The task is to identify, from 13 crystals of space group Pmm2, a crystal whose minimum direct gap equals 2.28 eV within 0.10 eV. I proceed candidate by candidate, calculating the minimum direct gap with PBEsol in VASP.

From earlier calculations, the volume per atom of each candidate is already known. I list these values in the following table.

| candidate | volume per atom (Å³) |
|---|---|
| Sc3InN4 | 13.553 |
| Be3CdTe3Se | 23.415 |
| Al4SbAs3 | 24.409 |
| KScZr2O6 | 14.155 |
| BaZrHfPbO6 | 14.353 |
| Al4SbAsP2 | 23.045 |
| AlIn5As4P2 | 26.261 |
| SrCaTi2O6 | 11.721 |
| Ca3AsP | 31.508 |
| ScAl2InSb4 | 31.990 |
| Ba2ZrTiO6 | 13.846 |
| Al2In2As3P | 24.697 |
| Ga5BAs6 | 20.997 |

To choose among the candidates, I rely on a trend seen in earlier results for crystals of space group Pmm2: where the volume per atom is larger, the minimum direct gap is mostly smaller.

The first candidate is Sc3InN4, with a minimum direct gap of 1.42 eV.

This is too low, so I turned to a crystal with a smaller volume per atom: SrCaTi2O6, whose volume per atom is 11.721 Å³. It gives 2.24 eV.

This is the crystal I was looking for, so the search ends here, after two runs.